Using VASP with mBJ, we calculate the minimum direct gap of one candidate at a time until one of the 10 crystals of space group I-4m2 comes within 0.100 eV of 1.641 eV. Keep in mind that the structures were not relaxed with the same method: the relaxation was done with PBE. For every candidate we already know the mean atomic mass, as the following table shows.

| candidate | mean atomic mass (u) |
|---|---|
| VGaSi2O8 | 25.4 |
| HfSi2SnO8 | 40.1 |
| ZrTiO4 | 33.8 |
| LuAgSO | 82.7 |
| ZrGeO4 | 38.0 |
| YSc2InN4 | 43.7 |
| Al5As2P3 | 37.8 |
| RbCd2AsS | 83.5 |
| RbCd2AsSe | 92.8 |
| In3As2P | 87.5 |

Among crystals of space group I-4m2, a higher mean atomic mass has mostly gone with a smaller minimum direct gap in earlier results. This tells us where to look first.

The first candidate is ZrGeO4, and its minimum direct gap comes out as 4.482 eV.

That is too high, so we turn to a crystal with a higher mean atomic mass: RbCd2AsSe, with 92.8 u. It gives 0.497 eV.

From the last two results, a straight line suggests a mean atomic mass of roughly 77.1 u. Among the candidates still open, LuAgSO is closest with 82.7 u. It gives 2.502 eV.

Drawing a straight line through the two latest results, we expect the target at a mean atomic mass of about 87.0 u. We take In3As2P, at 87.5 u, and obtain 0.653 eV.

A linear estimate from the last two results points to a mean atomic mass near 84.9 u. The closest remaining candidate is RbCd2AsS (83.5 u), which gives 0.844 eV.

After five runs, the search ends without a match. The results so far, together with the rule that guided the search, place the wanted crystal at a mean atomic mass between 82.7 u and 83.5 u, but none of the untried candidates falls in that range. The closest result was that of RbCd2AsS, at 0.844 eV.